This entry seeks the pressure at which SrHfAl2O6 (R32) has a band gap of 5.63 eV. A deviation of 0.01 eV is accepted. The runs use HSE06@PBE in GPAW. The crystal structures had been relaxed beforehand with PBEsol. Only the settings 0, 1.5, 3 and 4.5 GPa are available for runs.

Starting at 4.5 GPa gives a value of 5.72 eV. The opening run used the extreme setting at one end. Its value lay above the target. The remaining candidates all lie on one side of it. Of these, 1.5 GPa comes next. It yields 5.66 eV.

Drawing a straight line through the last two results gives about 0.0 GPa. The closest setting available is 0 GPa. It yields 5.63 eV. This value counts as a match for the target of 5.63 eV. The search ends here.